GaAg6Bi (Pmm2), mean nearest-neighbour distance. Want 2.887 Å, within 0.002 Å. Will scan biaxial strain in the (001) plane. SevenNet-0 calculations in SevenNet 0.13.0. We can compute at -2.25, -1.5, -0.75 and 0 % and at no other settings.

Started at 0 %. Result: 2.911 Å. -0.75 % is next, because stretching a crystal usually moves its atoms apart and the value so far is too high. It gives 2.898 Å.

From a straight line through the last two results: about -1.38 %. Nearest setting, -1.5 %, gives 2.886 Å. That is within the tolerance. We stop here.